Which of 15 crystals that contain cobalt has a formation energy of −0.49 eV/atom, within 0.02 eV/atom? We answer this by calculating the formation energy with PBE in Quantum ESPRESSO, one candidate after the other. Earlier calculations give the mean nearest-neighbour distance of each candidate, listed in the table below.

```
candidate,structure,mean nearest-neighbour distance (Å)
FeCo2Si,Heusler,2.4366
Li2Co3SbO8,R-3m,1.9469
MnCoNi5Pt,Pmmm,2.5301
CoRu5Mo2,Amm2,2.6550
Cr3FeCoMoB4,Pm,2.0329
Co3RuSi8,Pm-3m,2.3396
TaCo2Ag,P4/mmm,2.6265
Co3NiSi8,Cmmm,2.3129
CoNi4Si10,C2/m,2.3301
AlCoMo2,F-43m,2.6359
CoCu,WC type,2.4942
AlCo2Ni,P-6m2,2.4817
Fe3Co2NiSn6,Cmmm,2.6311
CoNi3Si4,P2_1/m,2.2792
Co2SiGe,P2_1,2.3385
```

Earlier results for crystals that contain cobalt show that those with a larger mean nearest-neighbour distance mostly have a higher formation energy. This guides which candidate to try next.

First up is Co2SiGe, with a result of −0.35 eV/atom. Since the value is too high, we pick CoNi3Si4, whose mean nearest-neighbour distance is smaller at 2.2792 Å. The calculation gives −0.50 eV/atom. That settles it after two runs: this crystal is the one we were looking for.